Goal: among 13 crystals that contain silver, find one with a Drude plasma energy of 6.90 eV within 0.20 eV. Each candidate is calculated in turn with PBEsol using VASP 6.6.1. Earlier calculations give the volume per atom of each candidate:

```
candidate  structure  volume per atom (Å³)
NiAgRu2         R-3m                13.457
AgSn3         I4/mmm                23.892
AgW2            Fmmm                16.027
CuAgRhIr        P3m1                14.008
TiAl2Ag       P4/mmm                15.712
TiAgPt2       P4/mmm                15.264
InCuAg2        I-4m2                16.421
Al2CuAg2      I4/mmm                14.845
TiGa2Ag       P4/mmm                15.563
Ag3Pt         I4/mmm                16.111
Al4Ag         I4/mmm                16.210
Al2CuAg        P-6m2                14.757
AgPt         WC type                15.641
```

Earlier results for crystals that contain silver show that those with a larger volume per atom mostly have a higher Drude plasma energy. This guides the choice. First up: Al2CuAg2, with a Drude plasma energy of 7.29 eV. Too high. Turning to a smaller volume per atom, the next candidate is CuAgRhIr (14.008 Å³), which gives 5.78 eV. Drawing a straight line through the last two points suggests a volume per atom of roughly 14.629 Å³, so Al2CuAg (14.757 Å³) is next. It gives 6.93 eV. The search ends here, after three runs: this crystal meets the target, 6.90 eV.